Here's the question: at which thickness of a film with (111) faces does the band gap of CaF2 (fluorite) reach 6.81 eV, to within 0.01 eV? We answer it with PBEsol calculations in GPAW. Our options for the calculation are 6.3, 9.4, 12.5 and 15.7 Å. Any answer has to be one of these.

The first run, at 15.7 Å, gives 6.84 eV.

Look at where we started: an end of the range, and the value was already too high. Only one direction is left, so we go to 9.4 Å, which gives 6.78 eV.

Somewhere between 9.4 Å and 15.7 Å the target must be crossed, so we take 12.5 Å and get 6.81 eV.

Close enough to 6.81 eV, and the search ends after three runs.

All the runs just described are collected below, in the order they were carried out.

```
thickness (Å)  band gap (eV)
15.7                    6.84
9.4                     6.78
12.5                    6.81
```